The aim is to find the share of S replaced by Te at which the density of states near the Fermi level of HfSn2SeS5 (single layer) reaches 0.29 states/eV per atom, within 0.01 states/eV per atom. Calculations with PBE in GPAW with local orbitals are used to answer this. All structures used here had first been relaxed with PBEsol. The choice is limited to 20, 60, 80 and 100 %, because runs were possible only at these settings.

We start at 100 %, which gives 0.31 states/eV per atom.

With the first run at the limit of the range and its value too high, only the settings on the far side were left to try. 80 % came next and gave 0.29 states/eV per atom. The difference from the target is within the tolerance, and the search was complete after two runs.